For Co3O4 (Fd-3m), the pressure giving a density of 6.17 g/cm³ within 0.01 g/cm³ is located with PET-OMat-S+D3(BJ) calculations in UPET. Computations were restricted to 0, 1.5, 3 and 4.5 GPa.

A first run at 0 GPa gives 6.04 g/cm³. The current value is too low, and pressure raises the density. Accordingly, 3 GPa is tried next and yields 6.13 g/cm³. A linear estimate from the last two runs puts the target at about 4.3 GPa. The nearest setting available is 4.5 GPa, which gives 6.18 g/cm³. This lies within tolerance, so the search stops after three runs.

The table below gives every run in chronological order.

```
pressure (GPa)  density (g/cm³)
0                          6.04
3                          6.13
4.5                        6.18
```